At which share of Ti replaced by Hf does Ti4AlRu5 (P4/mmm) attain a distance to the site's neighbours of 2.863 Å, within 0.002 Å? r2SCAN calculations in the unnamed plane-wave code address this. Runs are available at 0, 5, 12.5 and 25 % and at no intermediate values.

Starting from 25 %, the result is 2.901 Å. Starting from the outermost setting produced a result that was too high. This leaves one side of the range, and 5 % is tried next, giving 2.857 Å. The target lies between the results at 5 % and 25 %, so 12.5 % is tried next. It gives 2.862 Å. This lies within the tolerance of the target, so the search ends after three runs. The interpolated setting for exactly 2.863 Å is about 12.82 %.